Which of the 13 crystals that contain platinum has a transverse speed of sound within 0.05 km/s of 2.46 km/s? I calculated the candidates in turn with MACE-MPA-0, using MACE.

The candidates and their known mean atomic masses are as follows.

```
candidate          structure  mean atomic mass (u)
FeNi2Pt                 Pmmm                  92.1
Pd5Pt3Ge8                 Pm                 106.1
Pt6Si2Ge                P31m                 144.4
MnFeNiPt              P4/mmm                  91.1
Ni12PdPt2               C2/m                  80.1
CoPtSi2                 P2_1                  77.5
FeCo3Ni3Pt             P-4m2                  75.5
Ni2PtRuSi2Ge2             Pm                  76.9
CrPtSb2                P-3m1                 122.6
Pt6SiGe2                 P-6                 149.3
NbPt3             Cu3Au type                 169.5
Co4PtRu2Si2Ge2          P3m1                  75.9
DyPtBi          half-Heusler                 188.9
```

The choice of the next candidate is guided by earlier results for crystals that contain platinum, in which a higher mean atomic mass mostly coincided with a lower transverse speed of sound.

The first candidate is FeCo3Ni3Pt, with a calculated transverse speed of sound of 3.07 km/s.

The value is too high. Moving to a higher mean atomic mass, the next candidate was CrPtSb2, with 122.6 u, and it gave 1.86 km/s.

A linear estimate from the last two results points to a mean atomic mass near 99.2 u. The closest remaining candidate is Pd5Pt3Ge8, at 106.1 u, which gives 1.99 km/s.

The value is too low. Moving to a lower mean atomic mass, the next candidate was Co4PtRu2Si2Ge2, with 75.9 u, and it gave 2.23 km/s.

After four runs, the search has not found a suitable crystal. The results and the guiding rule place the wanted mean atomic mass between 75.5 u and 75.9 u, yet no candidate left to try lies in that interval. The nearest value came from Co4PtRu2Si2Ge2, with 2.23 km/s.